Setting the density of Al7GaN8 (P3m1) by means of biaxial strain in the (0001) plane

The target is a density of 3.692 g/cm³ for Al7GaN8 (P3m1), with a tolerance of 0.006 g/cm³. The setting varied is the biaxial strain in the (0001) plane. Each run uses SevenNet-l3i5 in SevenNet. Calculations are available only at -2.25, -1.5, -0.75 and 0 %.

The starting point is 0 %. There the value is 3.574 g/cm³. A result that is too low calls for a change of setting. The change is chosen because stretching a crystal usually lowers its density. −0.75 % is taken next. It yields 3.613 g/cm³.

By a straight line through the last two results, the target lies at about −2.27 %. Of the available settings, −2.25 % is nearest. It yields 3.694 g/cm³. The result matches the target of 3.692 g/cm³ within the tolerance. No further run is needed.